Which of 12 crystals of space group R-3m has a minimum direct gap of 2.9 eV, within 0.1 eV? The minimum direct gap is calculated for one candidate at a time with mBJ in VASP 6.6.1. The geometries come from a prior relaxation with PBEsol.

Known values of mean atomic mass for all candidates:

<table>
<tr><th>candidate</th><th>mean atomic mass (u)</th></tr>
<tr><td>NaRhO2</td><td>39.5</td></tr>
<tr><td>Hf5SiN8</td><td>73.8</td></tr>
<tr><td>Mg2SeS</td><td>39.9</td></tr>
<tr><td>Mg2ZnCdS4</td><td>44.3</td></tr>
<tr><td>SiGe</td><td>50.4</td></tr>
<tr><td>Ca2PI</td><td>59.5</td></tr>
<tr><td>Sc3GaN4</td><td>32.6</td></tr>
<tr><td>LiGaO2</td><td>27.2</td></tr>
<tr><td>KScO2</td><td>29.0</td></tr>
<tr><td>YSc2Ga2N5</td><td>38.8</td></tr>
<tr><td>Zr3HfO8</td><td>48.3</td></tr>
<tr><td>CdGeN2</td><td>53.3</td></tr>
</table>

Earlier results for crystals of space group R-3m show that those with a higher mean atomic mass mostly have a smaller minimum direct gap. This guides the choice. For CdGeN2, the first candidate, the calculated minimum direct gap is 2.0 eV. The result lies below the target. A crystal with a lower mean atomic mass comes next, Mg2ZnCdS4 (44.3 u), and gives 2.9 eV. The result meets the target, so this crystal ends the search.